Searching crystals of two elements for a given density

Which of these 10 crystals of two elements has a density of 5.703 g/cm³? We accept anything within 0.200 g/cm³ and check candidates one by one with PBE calculations in the unnamed code. For every candidate we already know the mean atomic mass, listed below.

```json
[
  {"candidate": "Ta2C3", "structure": "P-3m1", "mean atomic mass (u)": 79.6},
  {"candidate": "CdS4", "structure": "P6/mmm", "mean atomic mass (u)": 48.1},
  {"candidate": "Si3Bi", "structure": "P6/mmm", "mean atomic mass (u)": 73.3},
  {"candidate": "Ti4Ta", "structure": "I4/mmm", "mean atomic mass (u)": 74.5},
  {"candidate": "Si2C", "structure": "Cmcm", "mean atomic mass (u)": 22.7},
  {"candidate": "Si2Ge3", "structure": "P4/mmm", "mean atomic mass (u)": 54.8},
  {"candidate": "Ca2B3", "structure": "R-3m", "mean atomic mass (u)": 22.5},
  {"candidate": "VSi", "structure": "rock salt", "mean atomic mass (u)": 39.5},
  {"candidate": "Hf4Te", "structure": "P6/mmm", "mean atomic mass (u)": 168.3},
  {"candidate": "CsTa", "structure": "R-3m", "mean atomic mass (u)": 156.9}
]
```

Among crystals of two elements, earlier results show that a higher mean atomic mass mostly comes with a higher density. This guides which candidate we try next.

Starting with Si2C, the density is 3.394 g/cm³.

With the value below the target, Si2Ge3 is tried next for its higher mean atomic mass of 54.8 u. The result is 4.818 g/cm³.

The linear estimate from the last two results is a mean atomic mass of about 74.7 u. We take Ti4Ta (74.5 u), the closest one left, and get 7.047 g/cm³.

A straight line through the two latest results crosses the target at a mean atomic mass of about 62.6 u. So we pick Si3Bi, with 73.3 u, and get 5.597 g/cm³.

This is the one, so we stop the search here.